**The strain along [010] under uniaxial stress at which LaInO3 (Pnma) reaches a target uniaxial stress**

The question here is which strain along [010] under uniaxial stress sets the uniaxial stress of LaInO3 (Pnma) to 0.82 GPa, within 0.20 GPa, and we answer it with PBE calculations in VASP. The available settings are -1.5, -0.75, +0.75 and +1.5 %, and no others.

We start at -1.5 % and obtain -1.85 GPa. So far the result is too low, and more stretching needs more tensile stress. The search therefore continues with -0.75 % and obtains -0.90 GPa. A linear estimate from the last two runs places the target near +0.61 %. We run at +0.75 %, the closest setting available, and obtain 0.84 GPa. The result meets the target within the tolerance, and the search stops after three runs.